A value of the pressure is looked for at which the mean nearest-neighbour distance of Ni3Cu3Sn2 (R-3m) lies within 0.0050 Å of 2.5514 Å. The calculations are done in UPET with PET-OMat-S. For this question, the settings at which runs can be carried out are 0, 5, 10 and 15 GPa, and no others.

A value of 2.5606 Å is found in the first run, which is made at 0 GPa. The result obtained so far is too high. This can be corrected by using the fact that pressure usually brings the atoms closer together. On that basis 5 GPa is chosen, giving 2.5348 Å. Settings 0 GPa and 5 GPa are neighbours, and their results enclose the target, 2.5514 Å. Neither of them is close enough, so the search ends without a match. The best result, 2.5606 Å, is given by 0 GPa. By linear interpolation, the target would be reached at about 1.8 GPa.